Among 8 crystals that contain vanadium, we seek one whose density is 6.144 g/cm³, within 0.200 g/cm³. Calculations with PBEsol in VASP 6.6.1 check the candidates one at a time.

We already know the mean atomic mass of all candidates. Here it is.

```
candidate,structure,mean atomic mass (u)
VCo2Si6,P-3m1,37.48
V2NiPt5Si8,Pm,85.04
HfTi2VO8,Cmm2,37.76
VAl2,P6/mmm,34.97
VW4N5,I4/m,85.63
VCoPb2O6,Pmm2,62.03
VSb3N5,Cm,54.03
Nb2V2Si4As3P,I4mm,54.65
```

Earlier results for crystals that contain vanadium show a pattern. Those with a higher mean atomic mass mostly have a higher density. This guides the choice of the next candidate.

1. The search begins with V2NiPt5Si8. The calculation gives 9.941 g/cm³.
2. Too high. VCoPb2O6 has a lower mean atomic mass, namely 62.03 u, so it comes next. It gives 7.787 g/cm³.
3. The result is above the target. We turn to a crystal with a lower mean atomic mass: VSb3N5, at 54.03 u. Its result is 5.912 g/cm³.
4. A straight line through the last two results puts the target at a mean atomic mass of about 55.02 u. Of the crystals left, Nb2V2Si4As3P comes closest, at 54.65 u. It gives 6.175 g/cm³.

Nb2V2Si4As3P hits the mark at 6.175 g/cm³. It took four runs to get there.